## Adjusting pressure to reach a chosen lattice parameter a in VHI (P6_3/mmc)

I wanted to find the pressure at which the lattice parameter a of VHI (P6_3/mmc) reaches 4.644 Å, within 0.010 Å, using PBE calculations in VASP 6.6.1. In this setup, runs are possible only at 0, 2, 4 and 6 GPa.

At 0 GPa, the first result was 4.790 Å.

At this point the result is too high. I know that pressure usually shortens the lattice parameters, so the next setting to try is 4 GPa. It gave 4.642 Å.

The result lies within the tolerance of the target, so no further runs are needed.

I estimate by interpolation that exactly 4.644 Å is reached at about 3.95 GPa.